The pressure at which the density of Al (fcc) comes to 2.79 g/cm³, within 0.02 g/cm³, is sought. Calculations were performed with MEAM in LAMMPS 22 Jul 2025. No settings other than 0, 3, 6 and 12 GPa were considered in the calculations.

At 0 GPa, the first run yields 2.71 g/cm³. The next run used 3 GPa, which gave 2.80 g/cm³. This setting was chosen on the side indicated by physics, since pressure raises the density and the preceding value was too low. With 2.80 g/cm³ at 3 GPa, the target is reached. The search required two runs.